Here we search for one setting. What biaxial strain in its plane brings the mean nearest-neighbour distance of GeSnBi4Te8 (single layer) to 3.052 Å? We accept any result within 0.002 Å. The runs use VASP 6.6.1 with r2SCAN. Keep in mind that we cannot pick any setting we like. Runs exist for 0, +1.2, +2.4 and +3.6 % and nothing else.

First try: +2.4 %. This gives 3.073 Å.

So far the value is too high. Since stretching a crystal usually moves its atoms apart, the search moves to 0 %. That run gives 3.053 Å.

That meets the tolerance. No further runs are needed.